In this example, the pressure is sought at which the maximum zone-centre phonon frequency without LO shift of ZnAg2SnS4 (I-4) reaches 338 cm⁻¹, within 2 cm⁻¹. The question is answered by calculations with PBEsol in the unnamed plane-wave code. For this question, the settings at which runs can be carried out are 0, 2, 4 and 8 GPa, and no others.

A value of 333 cm⁻¹ is found in the first run, which is made at 0 GPa. The first run was made at an end of the range, and the value obtained was too low. Only the settings on one side therefore remain, so 4 GPa is tried next. It gives 357 cm⁻¹. The target lies between the results at 0 GPa and 4 GPa, so the next run is made at 2 GPa, between the two. It gives 345 cm⁻¹. The search ends here without success. Between 0 GPa and 2 GPa there is no further setting, and the target of 338 cm⁻¹ is passed somewhere between their results, yet both lie outside the tolerance. 0 GPa gives the nearest value, 333 cm⁻¹. Interpolating linearly, about 0.8 GPa would be needed.